Calculations with VASP 6.6.1 at the LDA level are employed to determine the pressure at which the volume per atom of TiWO5 (I4mm) equals 17.1 Å³ within 0.1 Å³. Calculations are available only at 0, 1.5, 3 and 6 GPa, so the answer has to be drawn from these settings.

The search begins at 1.5 GPa, where the result is 16.9 Å³.

The result so far was too low, and since pressure lowers the volume per atom, the next run used 0 GPa, which gave 17.1 Å³.

Since this meets the target of 17.1 Å³ within the tolerance, the search ended here, having required two runs in all.